**Finding the strain along [110] under uniaxial stress that gives Cr4AlCuTe8 (F-43m) a target transverse strain**

The goal is the strain along [110] under uniaxial stress that brings the transverse strain of Cr4AlCuTe8 (F-43m) to -0.43 %, within 0.08 %. We calculate with PBE in the unnamed plane-wave code. The data set contains runs at -2.4, -1.2, +1.2 and +2.4 % only.

Starting at +2.4 %, the calculation gives -0.75 %. Because the value is too low and a crystal that is stretched in one direction usually shrinks across it, the search chooses +1.2 % next. That run returns -0.38 %. The result is close enough to the target, and no further run is needed.